To find the biaxial strain in the (100) plane that brings the density of Ta2NbPN2 (Pm) to 11.18 g/cm³ within 0.02 g/cm³, a series of PBEsol calculations was run in VASP. Calculations are, however, available only at -3, -2, -1 and 0 %, so the answer must be drawn from these settings alone.

The first run, at 0 %, gives 10.83 g/cm³. Because stretching a crystal usually lowers its density, a value that is too low indicates which side of the range to explore. The next run, at -1 %, yields 10.95 g/cm³. Taking the last two results to lie on a straight line gives an estimate of about -2.9 %, and the run is made at the nearest available setting, -3 %. It gives 11.18 g/cm³. This falls within the tolerance, and the search concludes after three runs.